We want to find the biaxial strain in its plane at which Sb4Te3Se3 (single layer) has an ionisation energy of 5.37 eV, within 0.03 eV. The runs are done with LDA in GPAW. We did not relax the structures again, since they had already been relaxed with PBE. Keep in mind that calculations are available only at -3, -1.5, 0, +1.5 and +3 %, so the answer has to be one of these settings.

A first run at 0 % gives 5.19 eV. The result falls short of the target. A second point is needed to see the trend, and at −1.5 % we find 5.03 eV. A straight line through the last two runs reaches the target at about +1.7 %. The nearest available setting is +1.5 %, which gives 5.28 eV. The linear estimate through the last two runs is about +2.6 %. At +3 %, the nearest setting available, the result is 5.37 eV. The target is met within the tolerance, and the search is complete.